I searched 9 crystals of space group R-3m for a Fermi velocity of 2.78 ×10⁵ m/s, allowing 0.10 ×10⁵ m/s either way, calculating one candidate at a time with PW91 in FLEUR. The geometries were relaxed with PBE in a separate step before I ran these calculations.

Here are the candidates with their mean atomic mass, which I had before the search.

| candidate | mean atomic mass (u) |
|---|---|
| Co3Pd | 71 |
| ZnCoO2 | 39 |
| LiTiS2 | 30 |
| CuAuO2 | 73 |
| ZrTiN2 | 42 |
| Cd2TeSe | 108 |
| InAg2 | 110 |
| Hg2SeS | 128 |
| Co3Ir | 92 |

Among crystals of space group R-3m, the earlier calculations mostly pair a higher mean atomic mass with a higher Fermi velocity. I applied this rule only to crystals of space group R-3m when choosing the next candidate.

I calculated CuAuO2 first. The result was 3.23 ×10⁵ m/s.

To bring the value down, I turned to a crystal with a lower mean atomic mass. That was Co3Pd, at 71 u, which gave 2.86 ×10⁵ m/s.

Since this result is within the tolerance, I stopped here. This is the crystal the search was for.